### Which pressure gives AlNi (CsCl type) the Fermi velocity we want?

At which pressure does the Fermi velocity of AlNi (CsCl type) reach 7.46 ×10⁵ m/s, to within 0.01 ×10⁵ m/s? Calculations with PBEsol in VASP 6.6.1 can answer that. Here the choice is restricted: a run can be set up at 0, 2.5, 5 and 7.5 GPa, but nowhere else.

At 0 GPa, the starting point, the result is 7.41 ×10⁵ m/s.

With the first run at a limit of the range and its value too low, the remaining candidates all lie on one side. Trying 2.5 GPa next gives 7.46 ×10⁵ m/s.

This lands close enough to the target of 7.46 ×10⁵ m/s, and the search stops there.